### Value of the thickness of a film with (100) faces for a chosen mean nearest-neighbour distance in MgGeN2 (Pna2_1)

The task is to find the thickness of a film with (100) faces at which MgGeN2 (Pna2_1) has a mean nearest-neighbour distance of 1.8447 Å, within 0.0020 Å, using r2SCAN+D3(BJ)-ATM in the unnamed plane-wave code. Calculations are available only at the following settings: 5.5, 8.3, 11 and 13.8 Å.

The first run, at 5.5 Å, gives 1.8192 Å. Because the first setting lay at the limit of the range and the value came out too low, only one side is left to search. The run at 8.3 Å gives 1.8434 Å. The result meets the target of 1.8447 Å within the tolerance, so no further run is needed. The search took two runs.